Among 9 crystals of four elements, which one has a maximum zone-centre phonon frequency without LO shift of 611.2 cm⁻¹, within 20.0 cm⁻¹? BEEF-vdW calculations in VASP 6.6.1 are run for one candidate at a time.

Bulk modulus for each candidate, from earlier calculations:

| candidate | structure | bulk modulus (GPa) |
|---|---|---|
| BaBiAsO6 | P312 | 80 |
| NbAlPb2O6 | Fm-3m | 167 |
| MgSnPbTe3 | P3m1 | 39 |
| Sr2Sb2S3O2 | C2/m | 43 |
| GaBAsP | R3m | 91 |
| Mg2Al2Te2S3 | P-3m1 | 23 |
| Al4Co2AgRu | I4/mmm | 159 |
| Mg2AlAgSe4 | I-42m | 46 |
| AlGaIn2Sb4 | P-4m2 | 39 |

Earlier results for crystals of four elements show that a higher bulk modulus mostly goes with a higher maximum zone-centre phonon frequency without LO shift. This guides the choice.

1. The first candidate is Mg2AlAgSe4. Its maximum zone-centre phonon frequency without LO shift is 341.4 cm⁻¹.
2. The result is below the target. GaBAsP has a higher bulk modulus (91 GPa) and is tried next. It gives 696.2 cm⁻¹.
3. A straight line through the last two results puts the target at a bulk modulus of about 80 GPa. Of the candidates left, BaBiAsO6 comes nearest, with 80 GPa. It gives 608.0 cm⁻¹.

This crystal meets the target. Done.